Crystals that contain hafnium: screening by Young's modulus

The Young's modulus of 13 crystals that contain hafnium is calculated one by one with PBEsol in Quantum ESPRESSO 7.5 until one comes to 87 GPa within 20 GPa. The table lists the volume per atom of every candidate, taken from earlier calculations.

| candidate | structure | volume per atom (Å³) |
|---|---|---|
| HfIr2 | cubic Laves | 16.34 |
| HfPtSi | Pnma | 15.84 |
| HfInPd2 | Heusler | 17.16 |
| HfSi3C4 | Amm2 | 11.69 |
| HfPN3 | Amm2 | 14.30 |
| HfO2 | I4_1/amd | 13.92 |
| HfO2 | Pca2_1 | 11.01 |
| HfNiPb | half-Heusler | 19.21 |
| HfTa3C4 | Pm-3m | 11.21 |
| HfSe2 | P2_1/c | 22.42 |
| HfGeO3 | R3m | 13.95 |
| SrHfN2 | R-3m | 14.04 |
| Hf2TiB6 | R-3m | 9.35 |

The candidates are crystals that contain hafnium. Earlier results for crystals that contain hafnium indicate that a larger volume per atom mostly comes with a lower Young's modulus, and this guides which candidate is tried. Starting with HfPtSi, the calculated Young's modulus is 282 GPa. The next candidate, HfNiPb, has a larger volume per atom of 19.21 Å³ and gives 181 GPa. Linear estimate: a volume per atom of about 22.35 Å³. The nearest remaining candidate, HfSe2 (22.42 Å³), gives 88 GPa. This crystal is the one that was looked for. No further candidates are checked.